Which of the sheets that contain germanium has the electron affinity we are after?

The task is to find which of 10 sheets that contain germanium has an electron affinity of 5.031 eV, within 0.050 eV. We shall calculate the electron affinity with r2SCAN in GPAW, taking one candidate after another. Note for beginners: the structures were not relaxed with the same method. That step was done beforehand with PBE. Earlier calculations provide the following values of the band gap for the candidates.

| candidate | band gap (eV) |
|---|---|
| GeBiSbSe4 | 1.01 |
| GeSnO2 | 2.68 |
| GaGeBiSe4 | 0.74 |
| GeBi2Te4 | 1.23 |
| InGeBiSe4 | 0.93 |
| Ge2Sb2S5 | 0.81 |
| CrMoGe2Se6 | 0.73 |
| Sc2Ge2S5 | 1.24 |
| Al2Ge2S5 | 0.15 |
| GeSe2 | 0.17 |

A helpful pattern from earlier results on sheets that contain germanium is that a larger band gap usually comes with a smaller electron affinity. We follow it when choosing.

We start with GeSe2, whose electron affinity comes out as 5.767 eV. Too high. Following the rule of thumb, we move to a larger band gap and try InGeBiSe4 (0.93 eV), which gives 4.986 eV. That falls within the tolerance, so the search among the crystals is complete.